We look for the strain along [010] under uniaxial stress that brings the band gap of BeSiN2 (Pna2_1) to 5.77 eV, with a tolerance of 0.01 eV. Each run uses r2SCAN in VASP 6.6.1. For this task, you pick your runs from -2.4, -1.6, -0.8 and 0 % and from nothing else.

The first run, at 0 %, gives 5.81 eV.

The first value is too high, and the setting behind it already lies at the edge of the range. The remaining candidates all lie on one side, and -1.6 % comes next. It yields 5.70 eV.

A straight line through the last two runs reaches the target at about -0.58 %. The nearest available setting is -0.8 %, which gives 5.77 eV.

That meets the target within the tolerance. The search ends here, after three runs.